We look for the pressure that gives Pt2Si (P6_3/mmc) a volume per atom of 14.29 Å³, within 0.04 Å³. Each run is a PET-OMat-S calculation in UPET. You can run the calculation at 0, 3, 6 and 12 GPa, but at no other setting.

At 6 GPa, the first run gives 14.71 Å³. So far the result is too high. We use a known fact here: pressure lowers the volume per atom. This points to 12 GPa, which gives 14.30 Å³. This is close enough to 14.29 Å³. We stop after two runs.